The goal is an energy above the bulk of 0.31 J/m², within 0.01 J/m². We test 10 single layers that contain sulfur one by one, using PET-MAD-S 1.6+D3(BJ) in UPET. Earlier calculations give the mean nearest-neighbour distance of each candidate:

| candidate | mean nearest-neighbour distance (Å) |
|---|---|
| MoTeS | 2.5014 |
| In4Se3S | 2.6010 |
| PdPt3S8 | 2.3873 |
| W2MoSeS5 | 2.4158 |
| ZrSnSe3S | 2.6449 |
| ZrHfSeS3 | 2.5667 |
| Mo2Se3S | 2.4645 |
| Hf2TiS6 | 2.4760 |
| W2SnSe2S4 | 2.4616 |
| Hf2TiSnS8 | 2.4975 |

This trend holds for single layers that contain sulfur in earlier results: a larger mean nearest-neighbour distance mostly means a lower energy above the bulk. It guides the next choice. The first candidate is Hf2TiS6. Its energy above the bulk comes out at 0.38 J/m². Since the value is too high, we try ZrHfSeS3. Its mean nearest-neighbour distance of 2.5667 Å is larger. The result is 0.34 J/m². The last two results suggest, by a linear estimate, a mean nearest-neighbour distance of about 2.6347 Å. ZrSnSe3S is closest among those left, at 2.6449 Å. It yields 0.31 J/m². The result is close enough to 0.31 J/m², so this is the crystal looked for.